Which of 11 crystals of space group Cmmm has a formation energy of -0.7117 eV/atom, within 0.0900 eV/atom? We calculate the formation energy with revPBE in SIESTA, one candidate at a time. The following table collects the mean nearest-neighbour distance of the candidates, as obtained in earlier calculations.

```
candidate,mean nearest-neighbour distance (Å)
Ti2SnPb3O9,2.13
GeSnO4,1.98
ZrTi2Pb3O9,2.13
NbRu3O8,1.98
BaCa2Ti3O9,2.12
ZrHfCo4Si4,2.39
Ti3NiSi8,2.52
TaIrO4,2.02
ZrSiO4,1.88
TiSi,2.65
NbVS4,2.38
```

Among crystals of space group Cmmm, a larger mean nearest-neighbour distance has mostly gone with a higher formation energy in earlier results. This guides which candidate to try next. NbRu3O8 is the first candidate. Its result is -1.3682 eV/atom. The value is too low. ZrTi2Pb3O9, whose mean nearest-neighbour distance is larger at 2.13 Å, comes next and gives -2.2827 eV/atom. With ZrTi2Pb3O9, the result moved the wrong way. The rule of thumb is only a rough guide, and the mean nearest-neighbour distance is not all that matters. We carry on. Since the result is below the target, the next candidate should have a larger mean nearest-neighbour distance. We choose TiSi (2.65 Å), which gives -0.5067 eV/atom. A linear estimate from the last two results places the target near a mean nearest-neighbour distance of 2.59 Å. The nearest remaining candidate is Ti3NiSi8 (2.52 Å), which yields -0.2443 eV/atom. The result for Ti3NiSi8 moved away from the target, against the rule of thumb, so the mean nearest-neighbour distance is not the only factor. We continue the search. Because the last result is too high, the next choice is ZrHfCo4Si4, a crystal with a smaller mean nearest-neighbour distance (2.39 Å). It gives -0.7376 eV/atom. With this result inside the tolerance, the search stops here, after five runs.